Selecting one of the films with (010) faces that contain sulfur by its electron affinity

The target is an electron affinity of 4.45 eV with a tolerance of 0.05 eV, among 12 films with (010) faces that contain sulfur. Calculations use LDA in VASP, one candidate at a time. The calculations start from structures that had already been relaxed with PBEsol.

Known band gaps from earlier calculations, one per candidate:

```
candidate,crystal structure,film,band gap (eV)
Cu2GeS3(010),Cc,11.1 Å,0.45
SnS(010),Pnma,6.0 Å,0.67
AlAgSeS(010),Cc,12.2 Å,1.64
Na2SO4(010),Fddd,12.2 Å,4.28
Ge3TeSeS(010),Cm,7.9 Å,0.69
Pb3SeS2(010),Immm,9.0 Å,0.72
Pb5SeS4(010),Immm,8.9 Å,0.73
GePbSeS(010),Pmn2_1,11.5 Å,0.61
PbSO3(010),P2_1/m,10.6 Å,3.02
LiGaS2(010),Pna2_1,11.8 Å,2.78
Ge5Te2Se2S(010),Cm,8.0 Å,0.48
Ge2TeS(010),Cm,8.0 Å,0.71
```

Among films with (010) faces that contain sulfur, a larger band gap has mostly gone with a smaller electron affinity in earlier results, and the search uses this. The first candidate is PbSO3(010), with an electron affinity of 3.43 eV. The result lies below the target. A crystal with a smaller band gap comes next, Pb3SeS2(010) (0.72 eV), and gives 3.93 eV. The value is too low. Moving to a smaller band gap, we take Cu2GeS3(010), whose band gap is 0.45 eV, and obtain 4.83 eV. A straight line through the two latest results reaches the target at a band gap near 0.56 eV. GePbSeS(010) has the closest band gap of the remaining crystals, 0.61 eV, and yields 3.25 eV. Since the value falls short of the target, we pick Ge5Te2Se2S(010), with a smaller band gap of 0.48 eV. Its result is 4.46 eV. This is the crystal the search was looking for. It took five runs.